Among 14 films that contain titanium, which one reaches a density of states near the Fermi level of 1.195 states/eV per atom, to within 0.030 states/eV per atom? Candidates are calculated one by one with PBEsol in Quantum ESPRESSO.

The mean nearest-neighbour distance of each candidate is known from earlier calculations and is listed below.

```
candidate        crystal structure                     film  mean nearest-neighbour distance (Å)
HfTiV2S4(010)                    –  12 Å, Hf at the surface                               2.3555
TiO(100)                      C2/m                   12.3 Å                               2.0206
TiOs(110)                CsCl type                    8.7 Å                               2.5885
Ti4VN5(001)                   Immm                   14.8 Å                               2.0435
ZrTi2WC4(11-20)               R-3m                    7.8 Å                               2.0888
TiMoC2(10-10)                 R-3m                    3.5 Å                               2.0292
TiVSi3Ge(100)                   C2                    4.1 Å                               2.4918
TiSe(10-10)              NiAs type                    8.7 Å                               2.4841
TiNbAlC(10-10)               P-3m1                   13.3 Å                               2.2775
Ti3Au(111)              Cu3Au type                    7.0 Å                               2.8037
Ti3Nb2N5(110)               I4/mmm                    8.6 Å                               2.0650
TiAu4(001)                    I4/m                    4.0 Å                               2.6588
HfTi2V2N5(001)                Immm                    7.5 Å                               1.9920
TiAl(110)                   P4/mmm                    6.0 Å                               2.7644
```

The choice is guided by earlier results for films that contain titanium. In these, crystals with a larger mean nearest-neighbour distance mostly also have a higher density of states near the Fermi level.

1. TiO(100) is calculated first and gives 0.614 states/eV per atom.
2. The result is below the target. I turn to a crystal with a larger mean nearest-neighbour distance, TiVSi3Ge(100) (2.4918 Å), which gives 0.528 states/eV per atom.
3. TiVSi3Ge(100) does not follow the rule of thumb: its result moved away from the target. So mean nearest-neighbour distance is not the whole story. The search goes on. Since the value is too low, a larger mean nearest-neighbour distance is needed. Ti3Au(111) has 2.8037 Å and gives 1.518 states/eV per atom.
4. A linear estimate from the last two results gives a mean nearest-neighbour distance of about 2.7019 Å. The closest remaining candidate is TiAu4(001) (2.6588 Å). Its result is 0.669 states/eV per atom.
5. The last two results, on a straight line, call for a mean nearest-neighbour distance near 2.7486 Å. TiAl(110) comes closest with 2.7644 Å and gives 1.223 states/eV per atom.

That matches the target of 1.195 states/eV per atom, and the search stops after five runs.